Reaching a target work function in HfW (Cmmm) by varying the thickness of a film with (100) faces

The question: at which thickness of a film with (100) faces does the work function of HfW (Cmmm) reach 3.86 eV, within 0.01 eV? Calculations with LDA in GPAW 26.7.0 answer it. Before these calculations, all structures had been relaxed with PBE. Runs are available only at 6.7, 8.3, 10 and 11.7 Å.

We begin at 10 Å. The result is 3.89 eV. This value is too high. One run does not show which way to go. So a second run is made at 6.7 Å, and it gives 3.83 eV. The results at 6.7 Å and 10 Å bracket the target. We try 8.3 Å, which lies between them. The result is 3.86 eV. The target was 3.86 eV. This result lies within the tolerance, so we stop after three runs.

For reference, the next table gathers all of these runs in the order in which they were done.

```
thickness (Å)  work function (eV)
10                           3.89
6.7                          3.83
8.3                          3.86
```